We are looking among 10 crystals that contain nitrogen for one with a band gap of 1.13 eV, give or take 0.06 eV. Candidates are calculated one by one with HSE06 in VASP 6.6.1. Structural relaxation was done separately and earlier, with r2SCAN. The mean atomic mass of each candidate is already known and is listed below.

| candidate | mean atomic mass (u) |
|---|---|
| In6As5N (P31m) | 90 |
| Ba3LiN (P6_3/mmc) | 87 |
| HfGeN2O (I4mm) | 59 |
| MnNF (Pmn2_1) | 29 |
| In3As2N (Imm2) | 85 |
| Sc5GaN6 (P4/mmm) | 32 |
| Y6ScGaN8 (R-3m) | 48 |
| Al2PN (Pmc2_1) | 25 |
| ScInN2 (I4_1/amd) | 47 |
| Y3ScIn2N6 (Pmmm) | 52 |

Earlier work on crystals that contain nitrogen gives a useful rule of thumb: higher mean atomic mass, mostly smaller band gap. That is what steers the next pick.

1. The first candidate is Ba3LiN, and its band gap comes out at 0.00 eV.
2. Since the value is too low, we try Y3ScIn2N6, which has a lower mean atomic mass of 52 u. Result: 1.36 eV.
3. Linear estimate from the last two results: a mean atomic mass of about 58 u. Among the candidates left, HfGeN2O is closest (59 u) and gives 1.10 eV.

So this is the one, and the search ends here.